This memo describes a search among 13 crystals that contain zirconium for a crystal whose maximum zone-centre phonon frequency without LO shift is 586.25 cm⁻¹, within 10.00 cm⁻¹. Each candidate is calculated in turn with PET-OMAD-S in UPET. The following table gives the mean nearest-neighbour distance of the candidates, based on earlier calculations.

| candidate | mean nearest-neighbour distance (Å) |
|---|---|
| ZrHfTi2N4 (R3m) | 2.168 |
| ZrHf3CN3 (R3m) | 2.255 |
| ZrTi7Si8 (Pmmm) | 2.632 |
| ZrNbN2 (Pmm2) | 2.233 |
| Zr3WN4 (P-6m2) | 2.201 |
| Zr4Bi4C (I4/mmm) | 2.676 |
| Zr3Ge4Sn2C (Imm2) | 2.492 |
| Zr6C5 (C2/m) | 2.249 |
| ZrHfSi2 (Cmmm) | 2.710 |
| Zr2Au (I4/mmm) | 2.946 |
| Zr2WMoN4 (Cm) | 2.189 |
| ZrSiGeC (P3m1) | 2.098 |
| ZrSiN2 (P4/mmm) | 2.219 |

Earlier results for crystals that contain zirconium show that those with a larger mean nearest-neighbour distance mostly have a lower maximum zone-centre phonon frequency without LO shift. This guides the choice of candidates.

The first candidate is ZrSiN2, and its maximum zone-centre phonon frequency without LO shift comes out at 564.25 cm⁻¹. This is too low, so the next candidate has a smaller mean nearest-neighbour distance: ZrHfTi2N4, whose mean nearest-neighbour distance is 2.168 Å. It gives 581.49 cm⁻¹. This is the crystal the search was looking for.